Which of 10 crystals that contain titanium has a density of states near the Fermi level of 0.406 states/eV per atom, within 0.020 states/eV per atom? We calculate the density of states near the Fermi level for one candidate at a time, with r2SCAN in VASP 6.6.1. Earlier calculations give the mean nearest-neighbour distance of each candidate. The table lists them.

```
candidate,structure,mean nearest-neighbour distance (Å)
TiAl2W,Pmmm,2.71
Ti3Ga,Cu3Au type,2.83
TiNb2Cu6Pt,P4mm,2.57
ZrHf2Ti2N5,R3m,2.20
CsTiF3,cubic perovskite,2.34
TiVWC2,R3m,2.09
TiInP2,P4/mmm,2.60
Ti2SiGe3,C2,2.60
Ti2Nb3Mo3,Pmm2,2.73
TiTa2VC4,P4/mmm,2.18
```

Earlier data on crystals that contain titanium show a trend. Those with a larger mean nearest-neighbour distance mostly also have a higher density of states near the Fermi level. We let this trend guide the search.

1. Ti2Nb3Mo3 goes first. It gives 1.179 states/eV per atom.
2. Too high. TiVWC2 has a smaller mean nearest-neighbour distance, 2.09 Å. Its result is 0.414 states/eV per atom.

This crystal fits the target of 0.406 states/eV per atom. We end the search here.